**Selecting among films with (10-10) faces by surface energy**

Task: find which of 9 films with (10-10) faces has a surface energy of 3.059 J/m², within 0.080 J/m². Surface energy is calculated one candidate at a time with PBE in GPAW. The candidates and their mean nearest-neighbour distances, from earlier calculations:

```
candidate       crystal structure    film  mean nearest-neighbour distance (Å)
Fe2Ni(10-10)                P-3m1   7.0 Å                                 2.40
NaNbS2(10-10)            P6_3/mmc   5.9 Å                                 2.53
MgTe(10-10)              wurtzite  12.0 Å                                 2.76
CdSe(10-10)              wurtzite   3.8 Å                                 2.60
NbMnAs2(10-10)              P-3m1  12.4 Å                                 2.52
MnBi(10-10)             NiAs type   7.5 Å                                 2.78
Fe2Si(10-10)                P-3m1  10.2 Å                                 2.37
LiI(10-10)               wurtzite   7.9 Å                                 2.69
TiMoC2(10-10)                R-3m   5.3 Å                                 1.99
```

The choice is guided by earlier results for films with (10-10) faces: where the mean nearest-neighbour distance is larger, the surface energy is mostly lower. First run: MnBi(10-10), giving 0.631 J/m². The value is too low. Fe2Si(10-10), whose mean nearest-neighbour distance is smaller at 2.37 Å, gives 2.144 J/m². The result is below target. Next is TiMoC2(10-10), with a smaller mean nearest-neighbour distance of 1.99 Å, giving 3.081 J/m². With this result inside the tolerance, this crystal is the answer. The search ends.